Using PBEsol in Quantum ESPRESSO, we search for the biaxial strain in its plane at which Pb2SeS (single layer) has a mean nearest-neighbour distance of 2.7170 Å, to within 0.0010 Å. Calculations are available only at -1.5, -0.75, 0, +0.75 and +1.5 %.

The calculation at 0 %, the starting point, gives 2.7256 Å.

A single run leaves the direction open, and the value is above the target. We therefore calculate at -0.75 % as well and obtain 2.7312 Å.

From the last two runs, a linear estimate puts the target at about +1.15 %. The closest available setting is +1.5 %, which gives 2.7170 Å.

The target of 2.7170 Å is thus met within the tolerance, and the search stops here.